At which strain along [0001] under uniaxial stress does the band gap of Al2GaInO6 (R3) come to 3.061 eV, within 0.002 eV? Calculations with PBEsol in VASP answer this. Runs are available only at the following settings: -2.4, -1.2, 0, +1.2 and +2.4 %.

A first run at -2.4 % yields 3.065 eV.

A first run at the edge of the range gave too high a value. There is nothing further out to try, so the search moves inward to -1.2 %, which yields 3.061 eV. That falls within the tolerance, which completes the search in two runs.